A survey of films that contain magnesium in pursuit of a target band gap

One at a time, 9 films that contain magnesium are examined with PBE in VASP to find a crystal whose band gap comes to 1.224 eV, within 0.100 eV.

The following table gives the mean nearest-neighbour distance for every candidate, taken from earlier calculations.

```
candidate       crystal structure                    film  mean nearest-neighbour distance (Å)
MgZn2O3(010)                 Imm2                  19.6 Å                               1.9693
SrMg2N2(11-20)              P-3m1                   7.3 Å                               2.1865
MgZnPd2(101)                    –  9 Å, Mg at the surface                               2.6321
Li3Mg2(110)                  C2/m                   9.1 Å                               2.9163
Mg2PCl(11-20)                P3m1                   5.9 Å                               2.4814
Mg5ZnO6(10-10)               P31m                   5.0 Å                               1.9328
Mg3ZnO4(11-20)               R-3m                   6.0 Å                               2.0090
MgAl2N2(11-20)               R-3m                   6.1 Å                               1.9086
MgZrO3(11-20)                 R3c                   8.0 Å                               2.0083
```

The choice of candidates is guided by a trend seen in earlier results for films that contain magnesium, in which a larger mean nearest-neighbour distance is mostly accompanied by a smaller band gap.

Calculated first, Mg5ZnO6(10-10) has a band gap of 2.448 eV. The last result lies above the target, which points to a crystal with a larger mean nearest-neighbour distance. SrMg2N2(11-20), at 2.1865 Å, produces 0.647 eV. Linear estimation gives a mean nearest-neighbour distance of about 2.1052 Å for the target. Among the candidates left, Mg3ZnO4(11-20) lies nearest at 2.0090 Å, and its result is 1.405 eV. The results gathered so far, read alongside the guiding rule, place the mean nearest-neighbour distance of the sought crystal somewhere between 2.0090 Å and 2.1865 Å. No untested candidate sits within those bounds, and so the search ends here. The closest value came from Mg3ZnO4(11-20), with 1.405 eV.